Picking a crystal by its density among crystals that contain tungsten

The task: find, among 11 crystals that contain tungsten, a crystal whose density is 11.684 g/cm³ within 0.400 g/cm³. We run PBEsol in VASP, one candidate at a time. This table gives the known mean atomic mass for every candidate.

```
candidate   structure  mean atomic mass (u)
ZnCdW4O10        Amm2                 67.07
Pt2WMo             Pm                167.49
MnFe4W         P6_3mc                 77.03
AlW2N3          P-6m2                 72.78
Ta4W4SiCN4       C222                111.09
Ti2WCN2          P3m1                 53.27
ZrWN2             P-6                 75.77
YTaW4           F-43m                167.54
HfTiW2O8           Pm                 60.17
WMoGe           I-4m2                117.47
AlPtW6          P-4m2                165.64
```

For crystals that contain tungsten, earlier results point to a pattern: when the mean atomic mass is higher, the density is mostly higher as well. We choose candidates with that in mind.

For Pt2WMo, the first candidate, the density is 18.459 g/cm³. That is too high, so the next pick has a lower mean atomic mass: MnFe4W, at 77.03 u. It gives 11.285 g/cm³. That matches the target 11.684 g/cm³ within the tolerance, so this is the crystal we wanted.